**Finding the pressure that gives ScTiN2 (P4/mmm) a chosen mean nearest-neighbour distance**

For ScTiN2 (P4/mmm), the question is at which pressure the mean nearest-neighbour distance reaches 2.1306 Å, within 0.0020 Å. Calculations with PBEsol in Quantum ESPRESSO 7.5 answer it one run at a time. It helps to keep in mind that the calculations cover just 0, 5, 10 and 15 GPa, and nothing beyond these settings.

We begin at 5 GPa, which gives 2.1440 Å. The value so far is too high. Since pressure usually brings the atoms closer together, the next setting to try is 15 GPa, on the side this points to. It gives 2.1202 Å. The last two points, joined by a straight line, suggest about 10.6 GPa. So the next run is at 10 GPa, the nearest setting, with a result of 2.1317 Å. The value now falls within the accepted range around the target, so the search is complete after three runs.